### Target maximum zone-centre phonon frequency without LO shift of Al3AsN2 (I-4m2): scan over biaxial strain in the (001) plane

We searched for the biaxial strain in the (001) plane that brought the maximum zone-centre phonon frequency without LO shift of Al3AsN2 (I-4m2) to 611.4 cm⁻¹, within 0.7 cm⁻¹, using PBEsol calculations in the unnamed code. Only the settings -1.5, -0.75, 0, +0.75 and +1.5 % were accessible to the calculations.

Starting at 0 %, the calculation returned 606.4 cm⁻¹. Because the value was too low and one run could not tell the direction, the next run was placed at −0.75 %. It gave 601.7 cm⁻¹.

A straight line through the last two runs reached the target at about +0.80 %. The nearest available setting was +0.75 %, which gave 611.3 cm⁻¹. That result was close enough to 611.4 cm⁻¹, so the search stopped after three runs.

The table below lists all runs described above, in the order in which they were made.

| strain (%) | max. phonon at Γ, no LO shift (cm⁻¹) |
|---|---|
| 0 | 606.4 |
| −0.75 | 601.7 |
| 0.75 | 611.3 |